**Adjusting thickness of a film with (11-20) faces to reach a target density of states near the Fermi level for HfWN2 (P-6m2)**

We sought the thickness of a film with (11-20) faces at which the density of states near the Fermi level of HfWN2 (P-6m2) reaches 0.47 states/eV per atom, within 0.02 states/eV per atom, using PBEsol calculations in the unnamed code. Runs are available at 4.4, 5.8, 7.3 and 8.8 Å and at no other settings.

The initial setting of 4.4 Å results in 0.78 states/eV per atom. Since the first run was made at an extreme setting and the value obtained was too high, the remaining settings all lie on one side. Of these, 5.8 Å is the next, and it gives 0.65 states/eV per atom.

This moves towards the target but does not reach it. Continuing in the same direction to 7.3 Å yields 0.55 states/eV per atom. The previous step fell short of the target while moving the right way. The next setting, 8.8 Å, gives 0.47 states/eV per atom. This lies within the tolerance, and the search ends here.

The runs discussed in this section are tabulated below in order of execution.

```
thickness (Å)  DOS within 0.2 eV of the Fermi level (states/eV per atom)
4.4                                                                 0.78
5.8                                                                 0.65
7.3                                                                 0.55
8.8                                                                 0.47
```